Task: find the pressure that gave HfNb3Si4 (Pmmm) a change in volume per atom of −6.5 %, to within 0.4 %. The calculations were done with PET-MAD-S 1.6 in UPET 0.3.1. Runs could be carried out only at 4, 8, 12 and 16 GPa, so the search was restricted to these settings.

Starting at 8 GPa, we found −5.3 %.

Too high, but one run alone did not reveal which way to move. A run at 4 GPa followed and gave −2.9 %.

The direction had been wrong. A run at 12 GPa, on the other side, gave −7.5 %.

Between 8 GPa and 12 GPa there were no further settings to try. The target, −6.5 %, lay between their results, and both missed it by more than the tolerance. The closest result was −7.5 %, from 12 GPa. A linear interpolation reached the target at about 10.2 GPa.